Calculations with Quantum ESPRESSO at the PBEsol level were used to find the pressure for which the maximum zone-centre phonon frequency without LO shift of Al2SbP (R3m) lies within 3.0 cm⁻¹ of 430.1 cm⁻¹. I could run the calculations only at the following settings: 0, 2, 4 and 8 GPa.

I began at 4 GPa, which gave 442.1 cm⁻¹. The value was too high. Since one run alone does not indicate the direction, a second run followed at 8 GPa, giving 464.4 cm⁻¹. A straight line through the last two runs reaches the target at about 1.8 GPa. The nearest available setting is 2 GPa, and it gave 428.6 cm⁻¹. With this value inside the tolerance, I ended the search, having made three runs.